In this part I wanted to find out at which biaxial strain in its plane the electron affinity of GeSe (single layer) reaches 3.81 eV, within 0.01 eV. To answer this I ran calculations with PBE in PySCF. The crystal structures used here had already been relaxed with PBEsol. The settings available to me were -3, -1.5, 0, +1.5 and +3 %, and no others.

At 0 %, where I began, the value came out as 3.61 eV. The first result was too low. To see which direction would bring it up, I also calculated at +1.5 % and got 3.71 eV. From a linear estimate based on the last two runs, the target should be at about +3.0 %. I ran the closest available setting, +3 %, and got 3.82 eV. Because this result is within the tolerance of the target, I did not need any further runs.